This entry searches for the thickness of a film with (111) faces at which the minimum direct gap of Na2S (antifluorite) is 2.436 eV, allowing 0.005 eV. PBE calculations in Quantum ESPRESSO supply the values. The structures used here come from earlier relaxations with r2SCAN. The setup allows runs at 3.8, 7.5, 11.3 and 15.1 Å, with no settings in between or beyond these.

Starting at 11.3 Å, the calculation gives 2.425 eV. The result lies below the target, and the direction is not yet known. A run at 3.8 Å gives 2.323 eV. This made things worse, so I switch to the other side and run at 15.1 Å, which gives 2.438 eV. The target of 2.436 eV is now met within the tolerance, so the search ends after three runs.